**Locating a crystal with a chosen formation energy among crystals that contain titanium**

Using PBEsol in VASP, we went through 13 crystals that contain titanium one candidate at a time, looking for one with a formation energy of −2.6359 eV/atom, within 0.0800 eV/atom.

Earlier calculations give the mean nearest-neighbour distance for every candidate, as summarised in the following table.

| candidate | mean nearest-neighbour distance (Å) |
|---|---|
| HfTi4NbN6 (P3m1) | 2.129 |
| ZrTiV4Si12 (P2) | 2.493 |
| TiMnSi2 (Pmn2_1) | 2.398 |
| HfTiSiSnO8 (Pmmm) | 1.938 |
| HfTi3Se8 (Cmmm) | 2.641 |
| Ti8Si5Ge3 (Pm) | 2.600 |
| TiIrSi2 (Pmc2_1) | 2.393 |
| Hf2TiCrN4 (Pmm2) | 2.121 |
| Ca2TiBiO6 (Fm-3m) | 2.137 |
| Sr2ZrTiO6 (P4/mmm) | 2.143 |
| Ti3MoN4 (Cmmm) | 2.094 |
| CaTi2PbS6 (P4/mmm) | 2.535 |
| HfTiGe2 (Pmmn) | 2.641 |

Among crystals that contain titanium, a larger mean nearest-neighbour distance has mostly gone together with a higher formation energy in earlier results. This trend guides which candidate we try next.

First in line is Ti8Si5Ge3. Its formation energy is −0.5873 eV/atom. To bring the result down, we pick a crystal with a smaller mean nearest-neighbour distance, namely Ti3MoN4 (2.094 Å), and obtain −1.5727 eV/atom. Being above the target, this calls for a candidate with a smaller mean nearest-neighbour distance. HfTiSiSnO8, at 1.938 Å, gives −2.6780 eV/atom. This meets the target of −2.6359 eV/atom within the tolerance, so the search ends with this crystal.